AuSn (NiAs type): steering its basal-plane thermal expansion coefficient at 300 K with the pressure

Calculations with PBEsol in VASP are used to find the pressure at which the basal-plane thermal expansion coefficient at 300 K of AuSn (NiAs type) comes to 15.98 ×10⁻⁶/K, within 0.10 ×10⁻⁶/K. The available runs cover 0, 0.5, 1, 1.5 and 2 GPa and nothing in between.

At 0 GPa, the first calculation yields 16.47 ×10⁻⁶/K. An extreme setting was tried first, and the result was too high. The settings on the far side of it do not exist, so the search turns to 0.5 GPa. This run gives 15.93 ×10⁻⁶/K. With the target reached within the tolerance, no further runs are needed. In total the search took two runs.